We sought the strain along a shortest lattice vector under uniaxial stress at which the band gap of ZrS2 (single layer) reaches 1.859 eV, within 0.004 eV, using HSE06 calculations in Quantum ESPRESSO. The crystal structures had been relaxed beforehand with a different method, LDA. No setting other than -1.5, -0.75, 0, +0.75 and +1.5 % is accessible to the calculations.

We started at 0 % and obtained 1.849 eV.

Since one run alone gives no direction and the value was too low, a second run followed at −1.5 %. It yielded 1.674 eV.

Reversing the direction, we ran next at +0.75 %, which gave 1.860 eV.

This lies within the tolerance of the target value. No further runs are needed.

An interpolation between the runs places the exact value of 1.859 eV at about +0.682 %.